### Finding the biaxial strain in the (001) plane that gives Cs2BrCl (P4/mmm) the band gap I want

The question is at which biaxial strain in the (001) plane the band gap of Cs2BrCl (P4/mmm) reaches 4.826 eV, within 0.010 eV, and PBE calculations in Elk are used to find it. The geometries used here come from an earlier relaxation with PBEsol. The choice is restricted to 0, +1.2, +2.4 and +3.6 %, since those are the only settings at which runs can be made.

At +2.4 %, the first result is 4.762 eV.

The value is below the target. With only one run there is no way to know which direction helps, so a second calculation at +3.6 % follows and yields 4.663 eV.

Following a linear estimate based on the last two runs, the target lies near +1.6 %. The nearest available choice, +1.2 %, gives 4.823 eV.

The result is within the tolerance, which ends the search after three runs.